Using LDA in VASP, we calculate the density of 11 crystals that contain manganese one at a time until we find one that reaches 4.20 g/cm³ within 0.30 g/cm³.

To steer the search we use the mean atomic mass, which is already known for every candidate, as shown in the table below.

| candidate | structure | mean atomic mass (u) |
|---|---|---|
| TaMnAlRu | F-43m | 91 |
| MnAu | CsCl type | 126 |
| Mn2Fe5Co3 | P4/mmm | 57 |
| MnCoC2O6 | R-3 | 23 |
| MnCd2NiO4 | P3m1 | 50 |
| MnZn | CsCl type | 60 |
| MnCo | WC type | 57 |
| MgMn2O4 | spinel | 28 |
| TiMnZn2O6 | P4/mmm | 33 |
| Zr6MnTe2 | P-62m | 95 |
| VMnS4 | Cmmm | 39 |

Within crystals that contain manganese, earlier results show that a higher density is mostly found together with a higher mean atomic mass, and we let this guide the choice. The first candidate is MnCo, and the calculation gives a density of 9.70 g/cm³. This is too high, so a crystal with a lower mean atomic mass is chosen next: MnCoC2O6, with a mean atomic mass of 23 u. It gives 4.32 g/cm³. Since this is within the tolerance of the target, this crystal is the one we were looking for.